### Selecting from crystals of four elements by shear modulus

The aim is to find, among 13 crystals of four elements, a crystal whose shear modulus is 102.33 GPa to within 7.00 GPa. Candidates are calculated one after another using PET-OMAD-S in UPET. The table below lists the mean nearest-neighbour distance of each candidate, taken from previous calculations.

| candidate | structure | mean nearest-neighbour distance (Å) |
|---|---|---|
| TiMo3CN3 | P3m1 | 2.14 |
| Al5As2P2N | R3m | 2.25 |
| TiNiRuSi2 | I-4m2 | 2.40 |
| CsLaAsCl | R3m | 3.11 |
| AlGa2InAs4 | Cm | 2.47 |
| YAlIn2N4 | P2/m | 2.21 |
| Y6GaPbB2 | P4/mmm | 2.67 |
| AlGaIn2As4 | Cm | 2.50 |
| Cd6TeSe3S2 | Cm | 2.58 |
| CsSc2AsC | P4mm | 2.55 |
| HfTiCN | P4/mmm | 2.20 |
| Zr2HfTiSi8 | Amm2 | 2.54 |
| In8Sb4AsP3 | P3m1 | 2.63 |

Previous calculations on crystals of four elements show that a lower shear modulus is mostly found together with a larger mean nearest-neighbour distance. The next candidate is chosen with this in mind. Cd6TeSe3S2 is calculated first. Its shear modulus is 14.85 GPa. Since the value falls short of the target, the next candidate has a smaller mean nearest-neighbour distance. This is YAlIn2N4 (2.21 Å), which yields 93.54 GPa. Drawing a straight line through the last two points gives a mean nearest-neighbour distance of approximately 2.17 Å. Among the candidates not yet calculated, TiMo3CN3 (2.14 Å) is nearest, and it gives 197.00 GPa. A straight line through the last two results puts the target at a mean nearest-neighbour distance of about 2.20 Å. Of the remaining candidates, HfTiCN comes closest (2.20 Å), and it gives 176.19 GPa. For the target of 102.33 GPa, the mean nearest-neighbour distance should lie between 2.20 Å and 2.21 Å, according to the results obtained and the rule applied throughout the search. No untried candidate falls within that window, and the search therefore ends here without a result. The closest value, 93.54 GPa, was found for YAlIn2N4.